Calculations with GPAW at the PBEsol level are used to find the biaxial strain in the (001) plane at which Ge (diamond) has a mean nearest-neighbour distance of 2.439 Å ± 0.002 Å. Runs exist for -2.4, -1.2, 0, +1.2 and +2.4 % only. Other settings are not covered.

A first calculation at 0 % gives 2.463 Å. −1.2 % is chosen next. The value so far is too high, and stretching a crystal usually moves its atoms apart. The run with −1.2 % gives 2.451 Å.

The last two runs, joined by a straight line, give an estimate of −2.4 %. At −2.4 %, the nearest setting available, the result is 2.439 Å. That lies within the tolerance, so no further runs are made.